### A target minimum direct gap among crystals that contain zinc

Using PBEsol in GPAW, we calculate the minimum direct gap of 11 crystals that contain zinc one at a time until one comes to 3.07 eV, within 0.10 eV.

From earlier calculations, the formation energy of each candidate is already known, and the table below lists these values.

<table>
<tr><th>candidate</th><th>structure</th><th>formation energy (eV/atom)</th></tr>
<tr><td>Zn3CdSe4</td><td>Amm2</td><td>-0.581</td></tr>
<tr><td>ZnPbSb4O12</td><td>P-31m</td><td>-1.458</td></tr>
<tr><td>Mg3Zn2CdTe6</td><td>P31m</td><td>-0.592</td></tr>
<tr><td>MgZnSeS</td><td>R3m</td><td>-1.035</td></tr>
<tr><td>Zn2BeTeSe2</td><td>P3m1</td><td>-0.579</td></tr>
<tr><td>ZnGeCS</td><td>Pmm2</td><td>0.117</td></tr>
<tr><td>ZnSiH2O4</td><td>Pm</td><td>-1.758</td></tr>
<tr><td>Mg2Zn3O5</td><td>Imm2</td><td>-1.927</td></tr>
<tr><td>ZnPdP4</td><td>Pc</td><td>-0.252</td></tr>
<tr><td>ZnGa2Se2S2</td><td>C2</td><td>-0.681</td></tr>
<tr><td>MgZnF4</td><td>Cmmm</td><td>-2.904</td></tr>
</table>

Within crystals that contain zinc, earlier results show the formation energies and minimum direct gaps mostly moving in opposite directions, with a higher formation energy usually meaning a smaller minimum direct gap. This is what guides our choice.

Mg3Zn2CdTe6 goes first, with a minimum direct gap of 1.30 eV.

To bring the result up, we choose ZnSiH2O4, whose formation energy is lower at -1.758 eV/atom. The calculation gives 3.56 eV.

Drawing a straight line through the last two points, we expect the target at a formation energy of roughly -1.505 eV/atom. ZnPbSb4O12, with -1.458 eV/atom, is nearest among those left. Its result is 2.20 eV.

After three runs, the search stops without finding the crystal. The rule behind the search places its formation energy between -1.758 eV/atom and -1.458 eV/atom, and no candidate left untried has a value there. The nearest we came was ZnSiH2O4, with 3.56 eV.